### Adjusting share of Te replaced by S to reach a target lattice parameter a for InTe (single layer)

This section determines the share of Te replaced by S for which the lattice parameter a of InTe (single layer) is 4.287 Å within 0.020 Å. All runs use PBE in GPAW 26.7.0. Runs are available at 0, 16.7, 50, 83.3 and 100 % and at no intermediate or further settings.

A first run at 83.3 % results in 3.977 Å. Too low a value was obtained. With only one run the direction is unknown, so a second one is done at 50 %. It gives 4.124 Å. From the last two runs, a linear estimate gives roughly 13 %. The next run is therefore at 16.7 %, the nearest possible setting, and gives 4.283 Å. This meets the target within the tolerance. The search stops here, with three runs made in total.